Which of these 15 crystals that contain indium reaches a formation energy of −0.8719 eV/atom, to within 0.0600 eV/atom? To find out, we run PBE calculations in Quantum ESPRESSO 7.5, one crystal after another.

Each candidate's mean atomic mass is available from the outset and is listed below.

```
candidate	mean atomic mass (u)
Ga2In2SbAs3 (Cm)	89.45
GaIn2Sb3 (Cmc2_1)	110.77
Al2In3BiAs4 (R3m)	90.71
In3Cd2Ag3 (P-6m2)	111.61
Sc2AlInN4 (C2/m)	35.97
In8Sb3As5 (Cm)	103.65
TiIn (R-3m)	81.34
GaIn2As3 (C222_1)	87.35
YGaInN3 (I4mm)	52.58
Zn4GaInO7 (P6_3/mmc)	42.93
Na5In3O4 (C2/m)	43.62
Al2InAs2P (Imm2)	58.27
AlIn6P7 (R3m)	66.62
YInN2 (P3m1)	57.94
In6IrSi2O8 (Fm-3m)	62.66
```

Earlier results for crystals that contain indium show that those with a higher mean atomic mass mostly have a higher formation energy. This guides which candidate to try next.

Our first calculation is for YGaInN3, with a result of −0.3858 eV/atom. The result is above the target. Next is Sc2AlInN4, whose mean atomic mass is lower at 35.97 u, and it comes out at −1.0798 eV/atom. From the last two results, a linear estimate gives a mean atomic mass of about 40.95 u. Zn4GaInO7, at 42.93 u, is the closest remaining candidate, and the calculation gives −1.5276 eV/atom. This did not go as the rule of thumb suggested: Zn4GaInO7 took us further from the target, so there is more to it than the mean atomic mass. Since we fell short, the next choice is Na5In3O4, with a higher mean atomic mass of 43.62 u. Its result is −0.8633 eV/atom. This crystal meets the target within the tolerance. The search took four runs in total.